This section finds, by MACE-MPA-0+D3(BJ) calculations in MACE 0.3.16, the biaxial strain in the (001) plane at which the volume per atom of Hg2SO4 (P2/c) comes within 0.03 Å³ of 17.36 Å³. Calculations are available only at -1.2, 0, +1.2 and +2.4 %.

Run 1: +2.4 %, result 17.71 Å³.

The result is too high. The next setting, 0 %, was taken on the side indicated by the fact that stretching a crystal usually gives it more volume. It gave 17.35 Å³.

This satisfies the tolerance for the target value 17.36 Å³, and the search ends after two runs.